The aim is a crystal among 8 crystals with the wurtzite structure whose density is 7.743 g/cm³, within 0.060 g/cm³. The density is obtained with vdW-DF-C09 in SIESTA for one candidate after another.

The mean atomic mass is already known for each candidate:

| candidate | mean atomic mass (u) |
|---|---|
| InP | 72.90 |
| GaP | 50.35 |
| InSb | 118.29 |
| BiSe | 143.98 |
| AlSb | 74.37 |
| BP | 20.89 |
| GaSb | 95.74 |
| GaAs | 72.32 |

Earlier data on crystals with the wurtzite structure show that the density is mostly higher where the mean atomic mass is higher. This holds for crystals with the wurtzite structure and directs the search. The first candidate is InP, with a density of 4.648 g/cm³. The result falls short of the target. BiSe, whose mean atomic mass is higher at 143.98 u, follows and gives 7.724 g/cm³. The search ends with this crystal, which meets the target of 7.743 g/cm³ after two runs.